This search runs through 8 crystals of space group Cmc2_1 one by one. It stops at an effective electron mass of 0.159 mₑ, within 0.020 mₑ. All calculations use LDA in CP2K. The band gap of every candidate is known from earlier calculations. It is listed below.

```
candidate  band gap (eV)
Mg3TeSe2           2.217
MgZn2O3            1.443
Na2GeO3            3.184
Ti2N2O             2.082
YAl2N3             2.127
Ge2N2O             3.329
Ag2SiTe3           0.474
GaInSeS2           1.235
```

Earlier results for crystals of space group Cmc2_1 show a trend. Those with a larger band gap mostly have a larger effective electron mass. This guides the choice.

1. The search starts with Ge2N2O. The result is 0.348 mₑ.
2. The result is too high. Next is Mg3TeSe2, with a smaller band gap (2.217 eV). It gives 0.163 mₑ.

This is the crystal that was looked for. The search took two runs.